Calculations with LDA (VWN) in FLEUR are run on one candidate at a time to find which of 10 crystals of space group R-3 has a band gap of 4.4 eV, within 0.2 eV. The geometries come from an earlier relaxation with PBEsol and were kept as they were for the present calculations. For every candidate, the mean atomic mass is known in advance and is listed in the following table.

```json
[
  {"candidate": "TiZnBr6", "mean atomic mass (u)": 74.08},
  {"candidate": "Ru3WO8", "mean atomic mass (u)": 51.25},
  {"candidate": "Al2O3", "mean atomic mass (u)": 20.39},
  {"candidate": "FeNi3S8", "mean atomic mass (u)": 40.70},
  {"candidate": "GeSn3O8", "mean atomic mass (u)": 46.40},
  {"candidate": "CaSnO3", "mean atomic mass (u)": 41.36},
  {"candidate": "Ba2BiSbO6", "mean atomic mass (u)": 70.14},
  {"candidate": "In6WO12", "mean atomic mass (u)": 56.04},
  {"candidate": "GaInF6", "mean atomic mass (u)": 37.32},
  {"candidate": "Ga2O3", "mean atomic mass (u)": 37.49}
]
```

For crystals of space group R-3, earlier results show that the mean atomic mass and the band gap mostly move in opposite directions, with a higher mean atomic mass usually meaning a smaller band gap. This pattern guided which candidates were tried. The search begins with Ba2BiSbO6, and the calculation gives 1.8 eV. Being below the target, this calls for a lower mean atomic mass. The next candidate is therefore Ru3WO8, whose mean atomic mass of 51.25 u leads to 0.0 eV. With Ru3WO8, the result moved the wrong way despite the rule of thumb, so other factors besides the mean atomic mass play a part. The search is continued. To bring the value up, the search turns to Al2O3, which has a lower mean atomic mass of 20.39 u. Its result is 5.8 eV. The result is too high. A crystal with a higher mean atomic mass is chosen next, namely GaInF6, with 37.32 u, and the calculation gives 4.4 eV. That result matches the target of 4.4 eV, so this crystal is the one that was sought.